WC calculations in SIESTA locate the share of O replaced by S that gives Zr2HfTiO8 (C222) a lattice parameter c of 5.7326 Å, within 0.0600 Å. We can run calculations only at 0, 12.5, 75 and 100 %.

At 12.5 %, the first run yields 5.8494 Å. With the value too high and only one run done, we test 100 % to find the direction. It returns 7.0546 Å. The straight line through the two latest runs hits the target at about 4 %. We take 0 %, the nearest setting, and obtain 5.5711 Å. The search ends without a match. Settings 0 % and 12.5 % are neighbours and bracket the target of 5.7326 Å, yet both results fall outside the tolerance. Setting 12.5 % comes closest with 5.8494 Å. Linear interpolation between the two places the target at about 7 %.

The table below gives the full sequence of runs, in the order in which we made them.

| share replaced (%) | c (Å) |
|---|---|
| 12.5 | 5.8494 |
| 100 | 7.0546 |
| 0 | 5.5711 |